**Candidates from crystals that contain cadmium with a required minimum direct gap**

The question here is which of 16 crystals that contain cadmium has a minimum direct gap of 1.215 eV, within 0.100 eV. The minimum direct gap is calculated one candidate at a time with PBE in VASP.

The table below gives the volume per atom of the candidates, as obtained in earlier calculations.

\begin{tabular}{lrr}
\hline
candidate & structure & volume per atom (Å³) \\
\hline
Mg2Cd3S5 & R3m & 24.8 \\
Zn3CdTe2Se2 & P-4m2 & 28.0 \\
HfCdSi2O7 & C2 & 12.6 \\
Mg3Zn2CdO6 & Cm & 13.0 \\
MgCd2HgS4 & Amm2 & 25.5 \\
Cd4Se3S & Cm & 28.9 \\
Zn4CdSe4S & R3m & 24.0 \\
LuAlCdC2 & P-4m2 & 16.3 \\
Mg2CdO3 & Cm & 13.6 \\
Mn2CdO4 & Fddd & 12.3 \\
MgCd2SnO4 & Pmm2 & 16.5 \\
ZnBe5Cd3Hg3S12 & P31m & 20.5 \\
SrCdF4 & R-3m & 15.3 \\
Zn2Cd3TeSe4 & Cm & 28.4 \\
SrCdF4 & P4/mmm & 15.3 \\
Cd3Pb2TeSe4 & Cm & 34.6 \\
\hline
\end{tabular}

For crystals that contain cadmium, previous results indicate that the minimum direct gap is mostly smaller where the volume per atom is larger. This trend is used to choose candidates.

We start with SrCdF4 (R-3m), which gives 4.420 eV. The result lies above the target. We therefore move to a larger volume per atom and calculate Cd3Pb2TeSe4 (34.6 Å³), which yields 1.154 eV. This crystal therefore meets the requirement, which completes the search.